The question addressed was at what pressure the change in volume per atom of YFeNi4Se8 (F-43m) would be -5.7 %, with a tolerance of 0.3 %. It was answered by a series of PBE calculations in GPAW. Only the settings 1.5, 3, 4.5 and 6 GPa were accessible to the calculations.

At 6 GPa, the initial calculation yielded -7.4 %. Since the first run already lay at an end of the range and fell below the target, the remaining choices lay on a single side. The search moved to 3 GPa, where the result was -3.9 %. Drawing a straight line through the two most recent results gave an estimate of about 4.5 GPa. At 4.5 GPa, the nearest setting available, the value was -5.7 %. This met the target of -5.7 % within the tolerance, and no further runs were made.

The runs were made in the order shown in the table below.

| pressure (GPa) | change in volume (%) |
|---|---|
| 6 | -7.4 |
| 3 | -3.9 |
| 4.5 | -5.7 |